The target is a minimum direct gap of 3.57 eV, within 0.10 eV, among 10 crystals of space group P2_1. Calculations with PBEsol in GPAW 26.7.0 were done for one candidate at a time. The mean atomic mass of each candidate is already known and is listed in the table below.

| candidate | mean atomic mass (u) |
|---|---|
| ScNbO4 | 34 |
| NbAlO4 | 31 |
| Co2SbAsSe2 | 79 |
| ZrSiO4 | 31 |
| SiO2 | 20 |
| TiSiO4 | 23 |
| HfSiO4 | 45 |
| LiGaS2 | 35 |
| ScTaO4 | 48 |
| Mg2SiGeN4 | 26 |

Earlier results for crystals of space group P2_1 show that those with a higher mean atomic mass mostly have a smaller minimum direct gap, and this was used to guide the choice of candidates.

First, TiSiO4 was calculated, and the result is 3.96 eV. The value is above the target, so the next candidate has a higher mean atomic mass. This is Mg2SiGeN4 (26 u), which gives 3.60 eV. This lies close enough to the target of 3.57 eV, so the search ended with this crystal after two runs.